The goal is a bulk modulus of 280.99 GPa, within 6.00 GPa, among 13 crystals of four elements. The candidates are calculated one by one with PET-OMat-S in UPET.

From previous calculations we already know the volume per atom of each candidate. These values are listed here.

```
candidate	structure	volume per atom (Å³)
FeCo2NiB4	Pm	7.83
V2CoIrSi8	R3m	14.61
TiNbPC	R3m	13.37
TaNb3Bi2As2	Cm	20.57
Ga2InSbAs2	I-4m2	27.79
VAlHN2	P-6m2	8.99
Na2BeSnS4	I-4	23.13
InCuAuBi	P3m1	22.60
MgSnSbP	I2_12_12_1	30.17
Ga4TeSeS2	Pm	27.07
SrLiGaP2	I-4m2	20.05
GaCdAsSe	R3m	26.63
ZrMnInAu	P4mm	19.32
```

For crystals of four elements, earlier results suggest that the volume per atom and the bulk modulus mostly move in opposite directions, so those with a larger volume per atom tend to have a lower bulk modulus. This guides the choice.

The first candidate is TiNbPC, and its bulk modulus comes out as 191.59 GPa.

Below target. A candidate with a smaller volume per atom is taken: FeCo2NiB4, volume per atom = 7.83 Å³, giving 282.15 GPa.

With this result the search is complete, as this crystal is the one we set out to find.